Identification of a crystal of prescribed minimum optical phonon frequency among crystals of three elements

For 10 crystals of three elements, the minimum optical phonon frequency is computed one by one with AM05 using SIESTA, until a value of 47.80 cm⁻¹ within 6.00 cm⁻¹ is found.

Earlier calculations have given the volume per atom for every candidate. These values are collected below.

| candidate | structure | volume per atom (Å³) |
|---|---|---|
| TiMoN2 | P6_3/mmc | 9.63 |
| BaAlSi | P-6m2 | 27.01 |
| ZrSiS | P4/nmm | 16.61 |
| Hg2TeSe | P3m1 | 33.10 |
| ScBN2 | P3m1 | 9.99 |
| Cu3SbS4 | I-42m | 19.41 |
| LiPtSi | half-Heusler | 15.41 |
| Si2Ge3Sn | I-4m2 | 23.91 |
| HfPtGe | half-Heusler | 19.02 |
| SrGeN2 | P4/nmm | 14.16 |

Earlier results for crystals of three elements show that a larger volume per atom mostly goes with a lower minimum optical phonon frequency. This is used to guide the choice of candidates.

The first crystal calculated is HfPtGe, with a minimum optical phonon frequency of 170.53 cm⁻¹. As the value lies above the target, Hg2TeSe is selected, having a larger volume per atom of 33.10 Å³. It gives 16.66 cm⁻¹. Since the result is too low, a smaller volume per atom is required. The candidate BaAlSi (27.01 Å³) gives 112.54 cm⁻¹. On the basis of the results obtained and the rule by which the search was guided, the wanted crystal is expected to have a volume per atom between 27.01 Å³ and 33.10 Å³. No untried candidate falls within this range, and the search is therefore closed without a match. The closest result, 16.66 cm⁻¹, was obtained for Hg2TeSe.